For MoP (WC type), we search for the biaxial strain in the (0001) plane that brings the maximum zone-centre phonon frequency without LO shift to 431.2 cm⁻¹, accepting any result within 2.0 cm⁻¹. All runs use PBEsol in VASP 6.6.1. Runs are available at -2.4, -1.2, +1.2 and +2.4 % and at no other settings.

At +1.2 %, the starting point, the calculation yields 405.9 cm⁻¹.

The result is lower than wanted. Which way to move is not yet known from one run, so the next calculation is at -1.2 %. It gives 421.8 cm⁻¹.

Drawing a straight line through the last two points puts the target near -2.6 %. We run the closest available setting, -2.4 %, and obtain 432.2 cm⁻¹.

The result is close enough to the target of 431.2 cm⁻¹, and no further runs are needed.

For reference, the runs are listed below in the order in which they were made.

```
strain (%)  max. phonon at Γ, no LO shift (cm⁻¹)
1.2                                        405.9
-1.2                                       421.8
-2.4                                       432.2
```